Sought is a crystal among 10 crystals of space group R3 whose band gap is 4.49 eV (within 0.20 eV). Candidates are calculated one after the other with PW91, using FLEUR MaX-R8.1. The crystal structures had been relaxed with PBE before these calculations.

For each candidate, the mean atomic mass is known beforehand. These values are listed here.

| candidate | mean atomic mass (u) |
|---|---|
| Al3GaO6 | 24.7 |
| Li2TaNbO6 | 38.4 |
| MgTi2ZnO6 | 28.1 |
| LuSc2AlO6 | 38.8 |
| AlGaIn2S6 | 51.9 |
| TaWMoN3 | 83.8 |
| Mg2SiSnO6 | 29.1 |
| AlGa3O6 | 33.2 |
| Al3InO6 | 29.2 |
| ScAl3O6 | 22.2 |

For crystals of space group R3, earlier results indicate that the band gap is mostly smaller when the mean atomic mass is higher. This trend was applied when selecting candidates.

For AlGa3O6, the first candidate, a band gap of 3.05 eV is calculated. The result is below the target. ScAl3O6, whose mean atomic mass is lower (22.2 u), is calculated next, and 5.12 eV is obtained. Fitting a straight line to the last two results gives a mean atomic mass of about 25.5 u. So Al3GaO6 is next, at 24.7 u. Its result is 4.57 eV. The target of 4.49 eV is met within the tolerance, so this crystal is the one that was looked for.